The following question is considered: at which number of layers is a band gap of 3.1 eV obtained for Ga2SeS (P6_3mc), within 0.1 eV? It is answered by calculations with HSE06@PBE in GPAW. The crystal structures had been relaxed beforehand with PBE+D3(BJ). The settings open to calculation are restricted to 1, 2, 3 and 4 layers.

A value of 2.5 eV results from the first run, at 2 layers. The result lies below the target, and one run does not indicate the direction of change. A second run is therefore made at 3 layers, giving 2.1 eV. This step proved to be in the wrong direction. The next calculation, on the opposite side at 1 layer, gives 3.1 eV. The tolerance is thereby met, and no further runs are needed.